This section searches 10 crystals that contain nitrogen for one with a Young's modulus of 205.79 GPa, to within 10.00 GPa. Candidates are calculated one at a time with MACE-MPA-0 in MACE 0.3.16. For each candidate, the volume per atom is already known from earlier calculations. These values are listed below.

```json
[
  {"candidate": "Ti3MoN2 (Imm2)", "volume per atom (Å³)": 12.545},
  {"candidate": "MgGeN2 (P3m1)", "volume per atom (Å³)": 12.499},
  {"candidate": "TiVMo6N8 (P-3m1)", "volume per atom (Å³)": 9.842},
  {"candidate": "HfTiN2 (P3m1)", "volume per atom (Å³)": 10.672},
  {"candidate": "YScGaN3 (P3m1)", "volume per atom (Å³)": 11.895},
  {"candidate": "Sc3AlGaInN6 (Cm)", "volume per atom (Å³)": 10.938},
  {"candidate": "YSc4N5 (R-3m)", "volume per atom (Å³)": 12.187},
  {"candidate": "Hf3Sn3N8 (R-3m)", "volume per atom (Å³)": 13.514},
  {"candidate": "Hf2Si3GeN8 (Pm)", "volume per atom (Å³)": 12.749},
  {"candidate": "HfGeN2O (Cc)", "volume per atom (Å³)": 17.125}
]
```

Among crystals that contain nitrogen, earlier results show that those with a larger volume per atom mostly have a lower Young's modulus. This trend guided the choice of candidates. The first calculation is made for Sc3AlGaInN6 and gives 282.12 GPa. Since the result lies above the target, the next candidate should have a larger volume per atom. This is YSc4N5, with 12.187 Å³, and its calculation gives 352.93 GPa. With YSc4N5, the result moved in the direction opposite to the one suggested by the volume per atom. The rule of thumb is thus only approximate, and the search proceeds. Since the result lies above the target, the next candidate should have a larger volume per atom. This is Hf3Sn3N8, with 13.514 Å³, and its calculation gives 200.13 GPa. The result agrees with the target of 205.79 GPa within the tolerance, and the search among the crystals ends here.